There are 10 candidates, all of them crystals that contain hafnium. We want one with an effective electron mass of 0.53 mₑ, accurate to 0.03 mₑ. The calculations use PBE, run in GPAW 26.7.0. Earlier calculations give the band gap of each candidate. The table below lists these values.

```
candidate      structure  band gap (eV)
Ba3HfTi2O9          Amm2           2.26
HfWO5               I4mm           1.56
ZrHfSi2O8             P2           3.69
Hf2SiGeO8           Cmm2           2.60
HfSiGe3SnN8           Pm           1.44
ZrHf4GeO12          I222           4.40
Hf4Ti2SiGeO16       Pmmm           1.50
HfTiC2            P6_3mc           0.60
Zr3HfO8             Pmm2           4.14
HfSiSn2O8           Immm           1.92
```

Earlier results give us a guide for crystals that contain hafnium. The band gap and the effective electron mass mostly rise together in them. So a larger band gap points to a larger effective electron mass.

The search begins with ZrHfSi2O8, which gives 1.63 mₑ. Too high. Next comes HfTiC2, with a smaller band gap of 0.60 eV. It yields 0.38 mₑ. We are below the target. We therefore move to a larger band gap. The candidate HfSiGe3SnN8 has 1.44 eV and gives 0.27 mₑ. With HfSiGe3SnN8, the search took a step backwards. The band gap is evidently not the only influence. We keep searching. We are below the target. We therefore move to a larger band gap. The candidate HfSiSn2O8 has 1.92 eV and gives 0.29 mₑ. That value is too low. A larger band gap should help, so we try Hf2SiGeO8 (2.60 eV). The result is 0.53 mₑ. The value matches the target within the tolerance. This crystal is the one sought, found after five runs.